This section searches 11 crystals that contain gallium for a crystal with a band gap of 0.8 eV, allowing a deviation of 0.1 eV. Calculations with optB88-vdW in CP2K are carried out for one candidate after another. The crystal structures were relaxed beforehand with a different method, r2SCAN.

For all candidates, the mean atomic mass is available in advance, as shown below.

| candidate | structure | mean atomic mass (u) |
|---|---|---|
| Al5GaP6 | Cm | 32.54 |
| GaIn4Sb5 | I-4m2 | 113.78 |
| Hf5Ga3 | P6_3/mcm | 137.70 |
| Ga3InP4 | I-42m | 55.99 |
| GaHO2 | Pmn2_1 | 25.68 |
| Al2GaIn5Te8 | C2 | 107.41 |
| HfGaNi | P-62m | 102.30 |
| AlGaIn2As2N2 | Pc | 63.03 |
| Al5GaSb6 | Cm | 77.93 |
| Ga2InP3 | P3m1 | 57.86 |
| GaN | rock salt | 41.87 |

In earlier results for crystals that contain gallium, those with a higher mean atomic mass mostly had a smaller band gap. The search relies on this trend when choosing candidates. For the first candidate, HfGaNi, the calculated band gap is 0.0 eV. The result lies below the target, so the search turns to Al5GaSb6, whose mean atomic mass of 77.93 u is lower. Its calculated value is 0.9 eV. That result is within the tolerance, so this is the crystal that was sought.